**Solving for the biaxial strain in the (001) plane at which KCl (rock salt) reaches a target volume per atom**

The biaxial strain in the (001) plane is varied for KCl (rock salt). The aim is a volume per atom of 31.238 Å³, with a tolerance of 0.100 Å³. VASP 6.6.1 computes each run with PBE. Only the following settings can be computed: -3.6, -2.4, -1.2 and 0 %.

At 0 %, the first run yields 32.490 Å³.

The value so far is too high. We know that stretching a crystal usually gives it more volume. The next setting is therefore -2.4 %. It gives 31.216 Å³. This is within the tolerance. The search ends.